## Finding the wanted volume per atom among crystals with the rock-salt structure

The task is to find, among 9 crystals with the rock-salt structure, one whose volume per atom is 18.0 Å³, within 0.6 Å³. I calculate candidates one by one with revTPSS in VASP. Here is the known mean atomic mass of every candidate.

| candidate | mean atomic mass (u) |
|---|---|
| GaN | 42 |
| LuBi | 192 |
| SnAs | 97 |
| SnSb | 120 |
| RbF | 52 |
| AlSb | 74 |
| NaI | 75 |
| SnP | 75 |
| NiSe | 69 |

I let earlier results for crystals with the rock-salt structure guide the choice. In those, the volume per atom is mostly larger where the mean atomic mass is higher.

1. My first calculation is for NaI and gives 34.1 Å³.
2. The value is too high. Next is RbF, with a lower mean atomic mass of 52 u, and it gives 23.0 Å³.
3. From the last two results, a straight line gives about 42 u for the mean atomic mass. I take GaN (42 u), the nearest candidate left, and get 9.5 Å³.

I have no untried candidate left in the range that matters. The data and the search rule put the mean atomic mass of the wanted crystal between 42 u and 52 u, yet every remaining crystal lies outside that window. RbF comes closest with 23.0 Å³.